I looked for the share of S replaced by Te that brings the lattice parameter a of Cd6SeS5 (Cm) to 15.517 Å, within 0.080 Å, using r2SCAN in VASP 6.6.1. For reference, the setup only allows runs at 0, 20, 60, 80 and 100 %.

First run: 60 %, giving 16.398 Å.

Too high. With only one point it isn't clear which way to move, so I tried 100 % next and got 16.990 Å.

A straight-line fit to the last two runs points to about 0 %. The nearest setting is 0 %, with a result of 15.464 Å.

That sits within the tolerance of the target, so no further runs are needed. Total: three runs.